Finding the biaxial strain in the (0001) plane that gives WMoSe4 (P-6m2) the wanted in-plane stress

At which biaxial strain in the (0001) plane does the in-plane stress of WMoSe4 (P-6m2) reach -3.644 GPa, within 0.400 GPa? I ran PBE+D3(BJ) calculations in GPAW 26.7.0 to find out. Calculations were possible at -1.6, -0.8, +0.8 and +1.6 %, and at no other settings.

The first calculation, at +1.6 %, gives 3.438 GPa. The value so far is too high. Since more stretching needs more tensile stress, the next run goes to -0.8 %, which gives -1.881 GPa. Drawing a straight line through the last two results puts the target near -1.60 %. I ran the nearest setting, -1.6 %, and got -3.880 GPa. Close enough to the target of -3.644 GPa. Done after three runs.